Which biaxial strain in the (110) plane gives KNaNbSbO6 (F-43m) a volume per atom of 12.16 Å³, within 0.04 Å³? We answer this with PET-OMAD-S calculations in UPET 0.3.1. Here the calculation accepts only a few settings, namely -1.5, 0, +1.5 and +3 %.

The first run, at +1.5 %, gives 12.68 Å³.

So far the result is too high. We know that stretching a crystal usually gives it more volume. This points us to -1.5 %, and the run there gives 12.18 Å³.

We are now within the tolerance, so no further run is needed. The search takes two runs in total.